The biaxial strain in the (001) plane is sought at which ZrTiO4 (I-4m2) has a mean nearest-neighbour distance of 1.9814 Å within 0.0006 Å. Each run is a PET-MAD-S 1.6 calculation in UPET 0.3.1. Settings other than -1, 0, +1 and +2 % are not available.

The first run, at 0 %, gives 1.9824 Å. The value so far is too high. Since stretching a crystal usually moves its atoms apart, the next setting is -1 %, which gives 1.9796 Å. No setting meets the tolerance. The target 1.9814 Å lies between the results for -1 % and 0 %, but neither is close enough. The nearest is 0 %, with 1.9824 Å. Linear interpolation reaches the target at about -0.4 %.